We want the effective hole mass of MgSiN2 (Pna2_1) to be 1.441 mₑ, give or take 0.004 mₑ. The setting we change is the biaxial strain in the (010) plane. Each run is a PBEsol calculation in VASP. The calculations can be done at 0, +1, +2 and +3 %. No other settings are available.

First run: at +3 %, we get 1.488 mₑ.

Since the first setting was at the end of the list and gave a value that is too high, the remaining settings all lie on one side. We take +1 %. The result is 1.415 mₑ.

The linear estimate from the last two runs is about +1.7 %. The nearest setting is +2 %. There we get 1.443 mₑ.

That is within the tolerance, so the search stops here.

Here are all the runs from above, in the order in which they were done.

| strain (%) | hole mass (mₑ) |
|---|---|
| 3 | 1.488 |
| 1 | 1.415 |
| 2 | 1.443 |